For VB2 (P6/mmm), the question is which biaxial strain in the (0001) plane brings the volume per atom to 7.677 Å³ within 0.010 Å³. Calculations with r2SCAN in VASP 6.6.1 were used to find out. Because the available runs cover just -2.4, -1.6, -0.8 and 0 %, the question can only be answered to the resolution of these settings.

I started at −2.4 %, which gives 7.494 Å³.

It is known that stretching a crystal usually gives it more volume. As the result up to this point was too low, this pointed towards −1.6 %, which gave 7.585 Å³.

A linear estimate based on the last two runs gives about −0.79 %. The nearest available setting is −0.8 %, and there the result is 7.679 Å³.

This is close enough to 7.677 Å³ to meet the tolerance, and so the search ended.